The target is a mean nearest-neighbour distance of 2.3023 Å for Ni8Si7Ge (Pm), within 0.0006 Å. The setting to vary is strain along [001] under uniaxial stress. Each run uses PBE in the unnamed code. The settings at which a calculation may be performed are restricted to 0, +1.2, +2.4 and +3.6 %.

Start at 0 %. The result is 2.2955 Å.

So far the result was too low. It is known that stretching a crystal usually moves its atoms apart. That pointed to +2.4 % as the next setting. The run gave 2.3024 Å.

The target is 2.3023 Å, and this is within the tolerance. We stop here.

Exactly 2.3023 Å lies at about +2.37 %. This follows from interpolating between the runs.